Search over strain along [010] under uniaxial stress for a chosen effective hole mass of SiGe3O8 (C2)

At what strain along [010] under uniaxial stress does the effective hole mass of SiGe3O8 (C2) come to 2.648 mₑ within 0.004 mₑ? I determined this with r2SCAN calculations in VASP 6.6.1. The available runs cover -2, -1, 0, +1 and +2 % and nothing in between.

The run at 0 % comes out at 2.696 mₑ. The value is too high. With a single run I cannot tell the direction, so I make a second run at +2 %, which gives 2.736 mₑ. A linear estimate gives about −2.4 %. The nearest available setting is −2 %, and there the value is 2.651 mₑ. This lies close enough to the target of 2.648 mₑ, and I stopped after three runs.

All runs described above are listed below in the order I made them.

```
strain (%)  hole mass (mₑ)
0                    2.696
2                    2.736
−2                   2.651
```